Search among crystals that contain niobium for a target minimum direct gap

Using PBE in the unnamed plane-wave code, we calculate the minimum direct gap of 13 crystals that contain niobium one by one until one reaches 1.6 eV within 0.1 eV. Earlier calculations give the following mean nearest-neighbour distance for the candidates:

```
candidate,mean nearest-neighbour distance (Å)
NbAlO4 (C2/m),1.874
Sr4NbAlO8 (C2/m),2.121
Na2TaNbO6 (P4/m),2.104
NbAu3Se3S (R3m),2.475
Sr4TaNbAl2O12 (I4/mmm),2.100
AgNbO3 (C2/c),1.929
RbCa2Nb3O10 (P4/mmm),2.076
NaCa2Nb3O10 (P4/mmm),2.070
Ta2NbPO10 (Amm2),1.764
NbAu3Se4 (P-43m),2.554
Cs4NbBiCl12 (R-3m),2.772
Ba2NbGaO6 (Pmm2),2.141
Ba3MgNb2O9 (P-3m1),2.178
```

For crystals that contain niobium, earlier results link a larger mean nearest-neighbour distance mostly to a smaller minimum direct gap. The next candidate is chosen accordingly.

The first candidate is AgNbO3, with a minimum direct gap of 2.4 eV. This is too high, so next is a crystal with a larger mean nearest-neighbour distance: Ba2NbGaO6, with 2.141 Å. It gives 1.6 eV. That matches the target of 1.6 eV, so this crystal is the one sought. The search ends after two runs.